Calculations with PBE in Quantum ESPRESSO were made one candidate at a time to find which of 13 films that contain copper had a work function of 4.82 eV, with a tolerance of 0.06 eV.

Earlier calculations had already given the mean nearest-neighbour distance for every candidate. These values are collected below.

```
candidate,crystal structure,film,mean nearest-neighbour distance (Å)
NiCu(11-20),R-3m,5.0 Å,2.4321
Ca3Cu2Cl2O4(101),I4/mmm,7.6 Å,2.2077
Cu2Pt3(001),–,"10 Å, Cu at the surface",2.6424
CoNiCu(010),Imm2,3.6 Å,2.4181
CrCuF4(100),Cmmm,13.5 Å,1.9688
NiCu4(001),C2/m,16.3 Å,2.5031
Al3CuIr(11-20),P3m1,6.3 Å,2.4888
YCu(110),CsCl type,7.4 Å,2.9271
Al3CuPt(11-20),P3m1,6.4 Å,2.5019
Cu3Sn(0001),P6_3/mmc,8.6 Å,2.6410
CoCu(10-10),NiAs type,6.5 Å,2.4434
Cd2CuAuPb2(110),F222,9.5 Å,2.7328
Al2Cu(10-10),CdI2 type,10.0 Å,2.5112
```

Among films that contain copper, a larger mean nearest-neighbour distance had mostly gone with a smaller work function in earlier results. The choice of candidates followed this trend. The first crystal calculated was Ca3Cu2Cl2O4(101). Its work function came out at 5.34 eV. Too high a value led to NiCu(11-20), whose mean nearest-neighbour distance of 2.4321 Å was larger. The calculation gave 4.45 eV. A straight line through the two most recent results met the target at a mean nearest-neighbour distance of about 2.3388 Å. Since CoNiCu(010) came nearest with 2.4181 Å, it was taken next and gave 4.80 eV. This crystal was therefore the one sought, and the search ended after three runs.